At what share of Ga replaced by Hg does K2Ga3 (I4/mmm) have a maximum gap near the Fermi level of 0.203 eV, to within 0.010 eV? I find out with calculations in the unnamed code, using r2SCAN+D3(BJ). Before these calculations I relaxed the crystal structures with a different method, LDA. For this question I am restricted to runs at 0, 3.33, 8.33 and 16.67 %.

At 3.33 % the result is 0.413 eV. This lies too high, but from one point I cannot tell which way the setting should move. A second run at 8.33 % gives 0.345 eV.

Drawing a straight line through the two latest results, I expect the target at roughly 18.8 %. The nearest setting I can use is 16.67 %. It gives 0.206 eV. This is within the tolerance, so I stop here.